# Finding the biaxial strain in the (001) plane that sets the volume per atom of Co3RuSi8 (Cmmm)

Goal: the biaxial strain in the (001) plane where Co3RuSi8 (Cmmm)'s volume per atom comes to 12.98 Å³, within 0.01 Å³. Calculations are done with PBEsol in VASP 6.6.1. Runs are possible only at -2.25, -1.5, -0.75 and 0 %.

We begin at −1.5 % and get 12.89 Å³.

The value so far is too low. We know that stretching a crystal usually gives it more volume. So the next setting is 0 %. It gives 13.07 Å³.

From the last two runs, a straight line puts the target at about −0.75 %. The nearest setting is −0.75 %. There we get 12.98 Å³.

This is within the tolerance of the target value. We stop here after three runs.